Sought here is the biaxial strain in the (0001) plane at which HfSnSe2S2 (P3m1) attains a band gap of 0.620 eV, within 0.020 eV, as calculated with PBE in CP2K 2026.2. Structural relaxation preceded the calculations and was done with PBE+D3(BJ). Runs are restricted to -3.6, -2.4, -1.2 and 0 %, and no intermediate settings can be computed.

With the first setting, -3.6 %, the value is 0.156 eV. A value that is too low, from a first run at an extreme setting, leaves settings on one side only. Next in line was -1.2 %, which gave 0.483 eV. A straight line through the last two runs reaches the target at about -0.2 %. The nearest available setting is 0 %, which gives 0.618 eV. This lies within the tolerance, and the search ends here.